The task is to find the shear strain between [001] and [110] at which InAlSb2 (P-4m2) has a minimum direct gap of 0.676 eV, within 0.007 eV, using PBE calculations in FLEUR MaX-R8.1. These values rest on structures that had already been relaxed with a different method, LDA. Runs are possible at 0, +1.5, +3 and +4.5 %, and at no other settings.

At 0 %, the starting point, the result is 0.695 eV.

With the first run at a limit of the range and its value too high, the remaining candidates all lie on one side. Trying +1.5 % next gives 0.673 eV.

With that, the target of 0.676 eV is met within the tolerance after two runs.

Strictly, interpolation between the runs suggests 0.676 eV is hit at about +1.30 %.